Which of these 13 crystals of three elements has a band gap of 3.82 eV, within 0.20 eV? To find out, I calculate the band gap for one candidate at a time with PBE0-1/3 in VASP. Before these calculations, the structures had been relaxed with r2SCAN. The table below gives the known mean atomic mass of each candidate.

```
candidate	mean atomic mass (u)
PbTiO3 (P4mm)	60.61
Ba3P2S8 (P-3m1)	56.19
Al7As3P4 (R3m)	38.40
AlInAs2 (R3m)	72.91
Ca3ZnO4 (Cmmm)	31.20
Ca2MgTe3 (P-3m1)	81.21
Ca2MgSe3 (P-3m1)	56.90
Mg3ZnO4 (Cmmm)	25.29
MgCdO2 (P4/nmm)	42.18
ZnCd3O4 (Cmmm)	58.33
Ba3As2S8 (P-3m1)	62.95
Sr3ZnO4 (Cmmm)	49.03
In7As3P4 (R3m)	82.31
```

Among crystals of three elements, a higher mean atomic mass has mostly gone with a smaller band gap in earlier results. That helped decide which candidate to try. Starting with Ca2MgSe3, the result was 4.41 eV. The value is too high, so the next choice was Ba3As2S8, whose mean atomic mass is higher at 62.95 u. It came out at 3.61 eV. The linear estimate from the last two results is a mean atomic mass of about 61.36 u. The remaining candidate nearest to that is PbTiO3, at 60.61 u, and it gave 4.35 eV. The short version is that the search found nothing. Its guiding rule and the values we have so far point to a mean atomic mass between 60.61 u and 62.95 u for the crystal we are after. Among the candidates still untried, none has a value in that interval. Of everything we computed, Ba3As2S8 was nearest, at 3.61 eV.